**Finding the pressure that gives LaYCo2Si2 (P4mm) the wanted lattice parameter c**

We looked for the pressure at which the lattice parameter c of LaYCo2Si2 (P4mm) comes to 7.21 Å, give or take 0.06 Å. All runs were done with PET-OMat-S in UPET 0.3.1. Keep in mind that results exist only at 0, 2, 4 and 6 GPa.

A first calculation at 0 GPa comes out at 7.37 Å. So far the result is too high. We know that pressure usually shortens the lattice parameters, so the search moves to 2 GPa. That run gives 7.08 Å. No setting hits the target of 7.21 Å. The results for 0 GPa and 2 GPa, which are neighbours, lie on either side of it, but neither is within the tolerance. The closer of the two is 2 GPa, with 7.08 Å. A straight line between the two results reaches the target at about 1.1 GPa.